A search for a wanted defect formation energy among titanium vacancies

We search 14 titanium vacancies for one with a defect formation energy of 16.435 eV. A deviation of up to 0.600 eV is accepted. Each candidate is calculated in turn with PBEsol in the unnamed code. The table below gives the outward shift of the neighbours for each candidate. These values come from earlier calculations.

```
candidate	crystal structure	defect	mean outward shift of neighbours (Å)
Ti5Ga4	P6_3/mcm	Ti vacancy (14-fold site), cell of 35 atoms	0.0
HfTi2N3	P-3m1	Ti vacancy, cell of 23 atoms	0.1
Ti3SiC2	P6_3/mmc	Ti vacancy (6-fold site), cell of 47 atoms	0.1
HfTi4N4	I4/m	Ti vacancy, cell of 35 atoms	0.1
TiVC2	P4/mmm	Ti vacancy, cell of 31 atoms	0.0
Sr2HfTiO6	I4/m	Ti vacancy, cell of 39 atoms	0.1
TiGe2	Fddd	Ti vacancy, cell of 35 atoms	0.0
Zr2Ti3	Cm	Ti vacancy (site 4 of 6), cell of 29 atoms	0.0
HfTi2NbO8	Cm	Ti vacancy (site 2 of 2), cell of 35 atoms	0.2
Ti3Sn	Cu3Au type	Ti vacancy, cell of 31 atoms	0.0
BaSr2Ti3O9	P-3m1	Ti vacancy (site 1 of 2), cell of 29 atoms	0.1
Ti2NbAl9	C2/m	Ti vacancy, cell of 35 atoms	0.0
Ti2CN	R-3m	Ti vacancy, cell of 27 atoms	0.1
La2Ti2O7	Fd-3m	Ti vacancy, cell of 43 atoms	0.3
```

Within titanium vacancies, crystals with a larger outward shift of the neighbours mostly show a higher defect formation energy. This comes from earlier results. It guides which candidate we try.

The Ti vacancy in HfTi2NbO8 is the first candidate. It gives a defect formation energy of 7.191 eV. This is below the target. A larger outward shift of the neighbours should help. The Ti vacancy in La2Ti2O7 has an outward shift of the neighbours of 0.3 Å, and its result is 15.900 eV. The value meets the target of 16.435 eV. The search ends with this crystal.